Drude plasma energy of NiSi2 (fluorite) as a function of pressure

This search varies the pressure for NiSi2 (fluorite). The target is a Drude plasma energy of 5.62 eV, give or take 0.01 eV. The calculations use PBE in VASP. We can run at 0, 4, 8 and 12 GPa. No other settings are possible.

A run at 12 GPa comes first. It gives 5.47 eV. The first run at an extreme setting gave a value that was too low. This leaves settings on one side only. We therefore try 8 GPa. The result is 5.53 eV. The last change was in the right direction. It was too small, so 4 GPa comes next. It yields 5.62 eV. The result lies within the tolerance. No further runs are needed.

All runs described above are listed here in order.

| pressure (GPa) | Drude plasma energy (eV) |
|---|---|
| 12 | 5.47 |
| 8 | 5.53 |
| 4 | 5.62 |